# Finding the share of Hf replaced by V that gives HfN (rock salt) a desired mean nearest-neighbour distance

Calculations with SevenNet-l3i5 in SevenNet are used to determine the share of Hf replaced by V at which HfN (rock salt) reaches a mean nearest-neighbour distance of 2.25 Å, allowing a deviation of 0.01 Å. Calculations are available only at 0, 25, 50, 75 and 100 %, so the answer can be given only in terms of these settings.

A first calculation at 75 % gives a value of 2.13 Å.

This value is below the target, and to find out which way to proceed a second run is made at 25 %, which gives 2.24 Å.

This lies within the tolerance of the target, and the search therefore ends here.